The question is simple: for which share of Ga replaced by Al does the formation energy of Ga4Bi2SbP (I-42m) come to -0.0631 eV/atom, within a margin of 0.0010 eV/atom? Calculations with PBEsol in ABINIT 10.8.3 supply the answer. Any answer has to come from a short list, since runs are available at 0, 25, 50, 75 and 100 % and nowhere in between.

The opening run is made at 25 % and returns -0.0595 eV/atom.

This is above the target, but one run alone cannot say in which direction to move. A second run at 75 % gives -0.0700 eV/atom.

A linear estimate from the last two runs points to roughly 42 %, so the next run is at 50 %, the nearest available, giving -0.0637 eV/atom.

The search is over: the run at 50 % gives -0.0637 eV/atom, which meets the target of -0.0631 eV/atom. It took three runs.